At which biaxial strain in the (100) plane does the in-plane stress of Cu2HgGeS4 (I-42m) reach −1.56 GPa, within 0.20 GPa? We answer this with r2SCAN+D3(BJ)-ATM+SOC calculations in the unnamed plane-wave code. Settings available for runs: -2, -1, +1 and +2 %. Intermediate values are not covered.

At +1 %, the calculation gives 0.80 GPa.

The current result is too high, and more stretching needs more tensile stress. The search therefore moves to −2 % and obtains −1.67 GPa.

This matches the target of −1.56 GPa within tolerance. The search stops after two runs.